**Finding the biaxial strain in the (11-20) plane at which MgCO3 (R-3c) has the desired volume per atom**

This search concerns MgCO3 (R-3c): which biaxial strain in the (11-20) plane brings its volume per atom to 9.858 Å³, within 0.030 Å³? Each run is a calculation with MACE-MPA-0 in MACE 0.3.16. The available settings are limited to -1.5, 0, +1.5 and +3 %, and no runs can be made at other values.

A first run is made at 0 %. It gives 9.663 Å³.

It is known that stretching a crystal usually gives it more volume. With the current value too low, this points to +3 % as the next setting, which gives 10.096 Å³.

The last two runs, joined by a straight line, point to about +1.4 %. At +1.5 %, the nearest setting available, the result is 9.877 Å³.

The result lies within the tolerance of the target value, so the search is complete after three runs.